Minimum direct gap among crystals of two elements

The search looks among 9 crystals of two elements for one with a minimum direct gap of 2.0 eV ± 0.2 eV. Candidates are calculated one by one with HSEsol in the unnamed code. The geometries come from a prior relaxation with PBE.

The mean atomic mass of each candidate is known in advance:

```json
[
  {"candidate": "TiO2 (P4_2/mnm)", "mean atomic mass (u)": 27},
  {"candidate": "AlN (wurtzite)", "mean atomic mass (u)": 20},
  {"candidate": "SiGe3 (P2/m)", "mean atomic mass (u)": 61},
  {"candidate": "PbS (rock salt)", "mean atomic mass (u)": 120},
  {"candidate": "SiC (R3m)", "mean atomic mass (u)": 20},
  {"candidate": "Si3Sn (R3m)", "mean atomic mass (u)": 51},
  {"candidate": "SiGe (zinc blende)", "mean atomic mass (u)": 50},
  {"candidate": "BN (zinc blende)", "mean atomic mass (u)": 12},
  {"candidate": "TiO2 (C2/m)", "mean atomic mass (u)": 27}
]
```

Within crystals of two elements, earlier results link a higher mean atomic mass to a smaller minimum direct gap in most cases. Candidates are chosen with this in mind.

For BN, the first candidate, the minimum direct gap comes out at 10.5 eV. To bring the value down, PbS is chosen for its higher mean atomic mass of 120 u. It yields 0.8 eV. The result falls short of the target. Moving to a lower mean atomic mass, we take SiGe3 (61 u), which gives 0.4 eV. The result for SiGe3 moved away from the target, against the rule of thumb, so the mean atomic mass is not all that counts. The search continues. Since the value is below the target, the next candidate has a lower mean atomic mass: SiGe at 50 u, giving 2.1 eV. With this result the crystal in question is found, after four runs.